Here I looked for the biaxial strain in the (0001) plane that gives MgCdCo4O6 (P3m1) a density of 5.13 g/cm³, allowing a deviation of 0.01 g/cm³. All runs used PBE in VASP. One thing to be aware of is that the setting cannot be varied freely. Runs are possible at 0, +0.75, +1.5 and +2.25 % and at no other values.

I started at +2.25 %, which gives 5.01 g/cm³. The current result is too low, and stretching a crystal usually lowers its density. Putting those two together, the next setting to try was +1.5 %. It gave 5.05 g/cm³. Drawing a straight line through the last two results puts the target at roughly 0.00 %. The closest setting I could use is 0 %, and it gives 5.13 g/cm³. This result is within the tolerance, which ends the search.